We look for the pressure at which Cs3Sb (Fm-3m) has a density of 4.879 g/cm³, within 0.030 g/cm³, and run PBEsol calculations in GPAW 26.7.0 to find it. Only 0, 0.5, 1, 1.5 and 2 GPa are available as settings for the runs.

Starting at 0 GPa, we obtain 4.689 g/cm³. So far the result is too low. We know that pressure raises the density, so the next run uses 1 GPa and gives 5.031 g/cm³.

Fitting a straight line to the last two runs puts the target near 0.56 GPa. We take 0.5 GPa, the closest setting, which yields 4.871 g/cm³. The result falls within the tolerance, and we stop after three runs.